At which share of Hf replaced by Zr does the volume per atom of BaSrHf2O6 (P4/mmm) reach 14.31 Å³, within 0.01 Å³? PBEsol calculations in Quantum ESPRESSO 7.5 answer this. Calculations are available only at the following settings: 0, 25, 50, 75 and 100 %.

The first run, at 100 %, gives 14.37 Å³.

A value that is too high at an extreme setting leaves one direction open. The search moves to 75 %, which gives 14.31 Å³. The result meets the target of 14.31 Å³ within the tolerance, so no further run is needed. The search took two runs.